Looking among crystals that contain bismuth for one with a given shear modulus

Here the task is to pick, out of 10 crystals that contain bismuth, one whose shear modulus is 21.91 GPa, within 2.00 GPa. Each candidate is run separately with SevenNet-l3i5 in SevenNet. For each candidate, the volume per atom is available from earlier calculations:

| candidate | structure | volume per atom (Å³) |
|---|---|---|
| LiBiO2 | R-3m | 13.759 |
| Mn3Ni3BiP2 | P-6 | 13.436 |
| Al2RuBiO6 | R3 | 10.674 |
| GaBiTeO6 | P312 | 13.274 |
| Bi2TeC | Cm | 24.959 |
| NaNb2BiO6 | Fm-3m | 13.336 |
| MgSnBi2 | R3m | 39.793 |
| LuYBi2O6 | P3m1 | 14.563 |
| Cu4BiAs3S4 | Pm | 20.910 |
| Mg6BiSbAs2 | Ama2 | 27.472 |

Among crystals that contain bismuth, a larger volume per atom mostly goes with a lower shear modulus, at least in earlier results. That is a useful guide here.

For NaNb2BiO6, the first candidate, the calculation gives 53.88 GPa. Too high. Moving to a larger volume per atom, the next candidate is Mg6BiSbAs2 at 27.472 Å³, giving 16.75 GPa. A straight line through the last two results puts the target at a volume per atom of about 25.508 Å³. Of those left, Bi2TeC comes nearest (24.959 Å³), and it gives 23.12 GPa. This crystal matches 21.91 GPa within tolerance, which ends the search.